Tuning the mean nearest-neighbour distance of ZnSiP2 (I-42d) by share of P replaced by As

Runs with PBEsol in GPAW search for the share of P replaced by As that brings the mean nearest-neighbour distance of ZnSiP2 (I-42d) to 2.2791 Å, within 0.0050 Å. At 0, 25, 50, 75 and 100 % a run is possible, and at no other setting.

At 100 %, the first result is 2.3877 Å. Already at an end of the range, the first run gave a value that is too high. That leaves settings on one side only. Next is 75 %, which gives 2.3270 Å.

By a linear estimate, the target lies near 55 %. The next run uses the nearest setting, 50 %, and returns 2.3159 Å. The last step went the right way but not far enough. Next comes 0 %, further on. It gives 2.2800 Å. That is within the tolerance of the target, so the search ends.